**Matching the density of GaSb3Te5Se (Imm2) to a target by changing the strain along [010] under uniaxial stress**

At which strain along [010] under uniaxial stress does the density of GaSb3Te5Se (Imm2) reach 6.614 g/cm³, within 0.006 g/cm³? We answer this with PBEsol calculations in VASP. Only the settings -1, 0, +1 and +2 % can be used.

First run: 0 %, giving 6.659 g/cm³. The current result is too high. It is known that stretching a crystal usually lowers its density. This points to +2 %, which gives 6.578 g/cm³. Drawing a straight line through the last two results gives about +1.1 %. At +1 %, the nearest setting, the result is 6.616 g/cm³. This is within the tolerance, so the search ends.